# Volume per atom of GaAlN2 (R-3m) versus biaxial strain in the (11-20) plane: search for a target value

The aim is to find the biaxial strain in the (11-20) plane at which the volume per atom of GaAlN2 (R-3m) reaches 9.01 Å³, within 0.02 Å³. Calculations with PBEsol in Quantum ESPRESSO are used. Runs can be made at -1, 0, +1 and +2 % and at no other settings.

At 0 %, the first run yields 8.86 Å³. The current value is too low, and stretching a crystal usually gives it more volume. The search therefore moves to +2 %, which yields 9.16 Å³.

A straight line through the two latest results meets the target near +1.0 %, so +1 % is run next. It gives 9.01 Å³. This is within tolerance of the target, 9.01 Å³, and the search ends after three runs.

Summary of all runs in order of execution:

```
strain (%),volume per atom (Å³)
0,8.86
2,9.16
1,9.01
```